We ask what biaxial strain in the (001) plane brings the volume per atom of Si2GeSn (Cm) to 24.629 Å³, allowing a deviation of 0.030 Å³. The answer is sought through calculations with SevenNet-0 in SevenNet 0.13.0. The calculations, however, can be carried out only at the settings -1, -0.5, 0, +0.5 and +1 %, and the answer must therefore be sought among these values.

At -1 %, the starting point, the result is 24.306 Å³. It is known that stretching a crystal usually gives it more volume. With the current value too low, this fixes the side on which the search must continue, and the run with 0 % returned 24.625 Å³. The value is within the tolerance, so the search stops at this point.